**Crystals that contain selenium: screening by band gap**

The aim is to find which of 15 crystals that contain selenium has a band gap of 5.6 eV, within 0.2 eV. The band gap is calculated for one candidate at a time with G0W0@PBE in VASP 6.6.1. Before these calculations, the structures had been relaxed with r2SCAN+D3(BJ). The following table gives the known mean atomic mass of every candidate.

| candidate | mean atomic mass (u) |
|---|---|
| Ga4Se3S (P3m1) | 68.48 |
| Al2TeSe (P3m1) | 65.13 |
| MoSeS (P-3m1) | 68.99 |
| GaSe (P6_3/mmc) | 74.35 |
| ZrSnSe3S (P3m1) | 79.82 |
| SnSeS (P3m1) | 76.58 |
| GaSe (R3m) | 74.35 |
| H2Se (P4_2nm) | 27.00 |
| In4SeS3 (P1) | 79.30 |
| AlSe (C2/m) | 52.98 |
| WMoSeS3 (Cm) | 75.82 |
| H2SeO3 (P1) | 21.50 |
| Sn3Se4S2 (P-3m1) | 81.79 |
| ZrSe2 (P4_2/nmc) | 83.06 |
| Mo2Se3S (P3m1) | 76.81 |

The choice was guided by a trend found in earlier results for crystals that contain selenium: where the mean atomic mass is higher, the band gap is mostly smaller.

The first candidate is GaSe (P6_3/mmc), with a calculated band gap of 1.9 eV.

This result is too low, so a crystal with a lower mean atomic mass is taken next: H2SeO3, with 21.50 u. It gives 6.8 eV.

To lower the result, a candidate with a higher mean atomic mass is selected: H2Se (27.00 u), giving 5.6 eV.

This crystal is therefore the one sought.